Which pressure gives HfNbN2 (Imma) the wanted lattice parameter c

This search sought the pressure giving HfNbN2 (Imma) a lattice parameter c of 6.324 Å, within 0.004 Å. All runs used PET-OMat-S with UPET 0.3.1. Runs were possible only at 0, 2.5, 5 and 10 GPa.

The search started at 10 GPa, which gave 6.266 Å.

The last value came out too low. As pressure usually shortens the lattice parameters, the appropriate side was clear, and 2.5 GPa produced 6.323 Å. This was close enough to 6.324 Å to end the search. In total it took two runs.